**A target Young's modulus among crystals that contain lead**

We seek, among 12 crystals that contain lead, a crystal whose Young's modulus equals 232 GPa to within 8 GPa. Each candidate is computed in turn with PBEsol in the unnamed code.

As a starting point, the table below gives the formation energy of each candidate from earlier calculations.

```
candidate          structure  formation energy (eV/atom)
NbPbO3      cubic perovskite                      -2.054
Ti2SnPbO6             P4/mmm                      -2.324
SnPb3S4                 Cmmm                      -0.536
Sn9Pb3O16               C222                      -1.220
Hg3PbTe4               P-43m                      -0.095
CdPb3S4                Pm-3m                      -0.511
AuPb               NiAs type                      -0.073
OsPb                   P2_13                       1.102
Pb3SeS2                P-3m1                      -0.553
SnPb6Se7                R-3m                      -0.526
Pb3SeS2               I4/mmm                      -0.548
Li4Ag2PbBi               R3m                      -0.338
```

Within crystals that contain lead, previous results link a higher formation energy mostly to a lower Young's modulus. The next candidate is chosen with this in mind.

The first candidate, Sn9Pb3O16, gives a Young's modulus of 39 GPa. Since the value is too low, Ti2SnPbO6 is tried next, having a lower formation energy of -2.324 eV/atom. It yields 246 GPa. Following a straight line through the last two results points to a formation energy of roughly -2.249 eV/atom. The nearest candidate, NbPbO3 with -2.054 eV/atom, gives 96 GPa. The search concluded without a match. Based on the results obtained and the rule guiding the selection, the desired crystal should have a formation energy between -2.324 eV/atom and -2.054 eV/atom, yet none of the remaining untried candidates falls within this range. The closest computed value, 246 GPa, was found for Ti2SnPbO6.